For KLaHf2O6 (Amm2), the minimum direct gap depends on the pressure. Runs with revTPSS in VASP are used to find where it equals 3.844 eV, within 0.007 eV. The crystal structures had been relaxed beforehand with a different method, PBEsol. Calculations can be run only at the settings 0, 2, 4 and 8 GPa.

At 0 GPa, the calculation yields 3.858 eV. With the first run at the edge of the range and its value too high, one side of the range is closed. The next run is at 2 GPa. Its value is 3.824 eV. The search therefore finds no suitable setting. The target of 3.844 eV lies between the results of the adjacent settings 0 GPa and 2 GPa. Both lie outside the tolerance. The closer one is 0 GPa, which yields 3.858 eV. Interpolating linearly between the two gives about 0.8 GPa.